At what biaxial strain in the (001) plane does the density of HfTiO4 (I-4m2) reach 6.12 g/cm³, to within 0.01 g/cm³? This is answered with a series of PBE calculations in SIESTA 5.4.2. No intermediate settings are available, as runs are limited to -0.75, 0, +0.75 and +1.5 %.

We start at 0 %, which gives 6.18 g/cm³.
Because stretching a crystal usually lowers its density and the current value is too high, the workflow selects +1.5 % as the next setting. It returns 6.12 g/cm³.
With 6.12 g/cm³ at +1.5 %, the target of 6.12 g/cm³ is met and the search stops after two runs.